Among 16 crystals of space group P1 that contain sulfur, one with a mean nearest-neighbour distance of 2.27 Å within 0.02 Å is sought. PBEsol calculations in GPAW treat one candidate at a time. Known values of mean atomic mass for all candidates:

```
candidate	mean atomic mass (u)
Rb4B4Se9S3	60
AlGa3Te2Se2S2	71
Si3SnSe4S4	54
Ge6Te5S	92
Ge2SnS2O4	44
SiSeS	46
ZnHgSnSe3S	93
GaInAu2S6	77
Zn4TeSe2S	72
ZrVTeS7	49
Al3Ga5Te2Se2S4	61
ZrZnCu2Se3S	69
Ge6TeSe3S2	72
SiGeSeS3	46
ZnCu2SiSe3S	61
Ga4TeSe2S3	66
```

Among crystals of space group P1 that contain sulfur, a higher mean atomic mass has mostly gone with a larger mean nearest-neighbour distance in earlier results. The choice of the next candidate relies on this, within crystals of space group P1 that contain sulfur only. AlGa3Te2Se2S2 comes first and gives 2.39 Å. Above target, so a lower mean atomic mass is needed. Al3Ga5Te2Se2S4, at 61 u, gives 2.37 Å. The next candidate, Si3SnSe4S4, has a lower mean atomic mass of 54 u and gives 2.21 Å. Drawing a straight line through the last two results gives a mean atomic mass near 57 u. Rb4B4Se9S3, with 60 u, is the closest left and gives 2.28 Å. This crystal is the one that was looked for. No further candidates are checked.